Screening crystals that contain gold by Debye temperature

Task: which of 13 crystals that contain gold has a Debye temperature of 181.3 K, within 3.0 K? We calculate the Debye temperature with EAM in LAMMPS, one candidate at a time.

For each candidate, the mean nearest-neighbour distance is known from earlier work. Here are the values.

```
candidate        mean nearest-neighbour distance (Å)
NiCu2Au (P2/m)                                2.6025
FeNi2Au (Pmma)                                2.5415
TiAu7Pt (Imm2)                                2.8559
Ni3Au (Pmmm)                                  2.5322
FeAu3 (C2/m)                                  2.7522
AgAuPt2 (Pmm2)                                2.7545
AgAu3Pd4 (C2/m)                               2.7925
Ag2Au2Pt (P2/c)                               2.7936
NiAu7 (Fm-3m)                                 2.8470
AgAuPt2 (P2/m)                                2.7836
CoAu4 (I4/m)                                  2.7878
Ag2Au2Pt (P2/m)                               2.7950
Au7Pd (Fm-3m)                                 2.8683
```

We use a trend from earlier results. In crystals that contain gold, a larger mean nearest-neighbour distance usually comes with a lower Debye temperature. First we calculate AgAu3Pd4. Its Debye temperature is 213.7 K. The result is too high, so we go to a larger mean nearest-neighbour distance. The next candidate is Au7Pd (mean nearest-neighbour distance 2.8683 Å). We get 169.8 K. We draw a straight line through the last two results. It points to a mean nearest-neighbour distance of about 2.8484 Å. The closest remaining crystal is NiAu7 (2.8470 Å). Its result is 179.7 K. This is the crystal we were looking for.